Goal for Re (hcp): find the share of Re replaced by Os that gives a lattice parameter c of 4.4070 Å, to within 0.0070 Å. Runs are done in GPAW at the LDA level. The available settings are 0, 12.5, 50, 87.5 and 100 %, and no others can be run.

Starting at 100 %, the calculation gives 4.2697 Å.

First run used the outermost setting, and the value was too low. That leaves settings on one side only. Next: 50 %, which gives 4.3153 Å.

The last step went the right way but not far enough. Further on, at 12.5 %, the value is 4.3800 Å.

The step helped but fell short. Next is 0 %, with 4.4060 Å.

This meets the target of 4.4070 Å. Search ends.

All runs described above are listed below in the order they were made.

```
share replaced (%)   c (Å)
100                 4.2697
50                  4.3153
12.5                4.3800
0                   4.4060
```